Which of these 14 films that contain gallium reaches an ionisation energy of 5.6 eV, within 0.1 eV? Candidates are calculated singly with PBEsol in SIESTA 5.4.2. From earlier calculations, the candidates have the following values of mean nearest-neighbour distance.

```json
[
  {"candidate": "GaAs(10-10)", "crystal structure": "wurtzite", "film": "10.3 Å", "mean nearest-neighbour distance (Å)": 2.44},
  {"candidate": "Ga2InSbAs2(11-20)", "crystal structure": "P3m1", "film": "4.3 Å", "mean nearest-neighbour distance (Å)": 2.51},
  {"candidate": "Ga2PN(11-20)", "crystal structure": "R3m", "film": "7.0 Å", "mean nearest-neighbour distance (Å)": 2.03},
  {"candidate": "Ga2O3(100)", "crystal structure": "C2/m", "film": "11.9 Å", "mean nearest-neighbour distance (Å)": 1.88},
  {"candidate": "GaCuSe2(110)", "crystal structure": "I-42d", "film": "5.9 Å", "mean nearest-neighbour distance (Å)": 2.39},
  {"candidate": "GaCuTe2(11-20)", "crystal structure": "R-3m", "film": "4.0 Å", "mean nearest-neighbour distance (Å)": 2.50},
  {"candidate": "GaInBiAs(11-20)", "crystal structure": "P3m1", "film": "8.7 Å", "mean nearest-neighbour distance (Å)": 2.58},
  {"candidate": "Ga2SbAs(11-20)", "crystal structure": "R3m", "film": "8.3 Å", "mean nearest-neighbour distance (Å)": 2.52},
  {"candidate": "GaInP2(11-20)", "crystal structure": "P3m1", "film": "4.0 Å", "mean nearest-neighbour distance (Å)": 2.36},
  {"candidate": "LuMg2ScGa2(110)", "crystal structure": "–", "film": "9 Å, Lu at the surface", "mean nearest-neighbour distance (Å)": 2.75},
  {"candidate": "LiGaO2(001)", "crystal structure": "I4_1/amd", "film": "8.5 Å", "mean nearest-neighbour distance (Å)": 1.99},
  {"candidate": "GaInSb2(11-20)", "crystal structure": "P3m1", "film": "8.9 Å", "mean nearest-neighbour distance (Å)": 2.70},
  {"candidate": "GaInBiSb(11-20)", "crystal structure": "R3m", "film": "9.1 Å", "mean nearest-neighbour distance (Å)": 2.75},
  {"candidate": "GaInSbAs(11-20)", "crystal structure": "R3m", "film": "6.6 Å", "mean nearest-neighbour distance (Å)": 2.59}
]
```

Guide: in earlier results for films that contain gallium, the ionisation energy is mostly lower where the mean nearest-neighbour distance is larger.

Candidate 1 is LuMg2ScGa2(110), which gives 3.5 eV. Since the value is too low, Ga2PN(11-20) follows, its mean nearest-neighbour distance being smaller at 2.03 Å. It yields 5.3 eV. By a straight line through the last two points, the target needs a mean nearest-neighbour distance near 1.91 Å. Ga2O3(100), with 1.88 Å, is closest among the rest and yields 7.1 eV. A straight line through the last two results puts the target at a mean nearest-neighbour distance of about 2.00 Å. Of the crystals left, LiGaO2(001) comes nearest (1.99 Å), and it gives 5.6 eV. This is the crystal sought, found after four runs.